At which biaxial strain in the (001) plane does the minimum direct gap of ZrTiPb2O6 (P4mm) reach 2.48 eV, to within 0.02 eV? Calculations with r2SCAN in VASP 6.6.1 answer the question. The available runs cover -1.2, 0, +1.2 and +2.4 % and nothing in between.

A first run at -1.2 % returns 2.67 eV.

The search began at one boundary of the settings, where the value proved too high. Moving to the only side left, it tries 0 % and finds 2.48 eV. The value meets the target of 2.48 eV within the tolerance. The search is complete after two runs.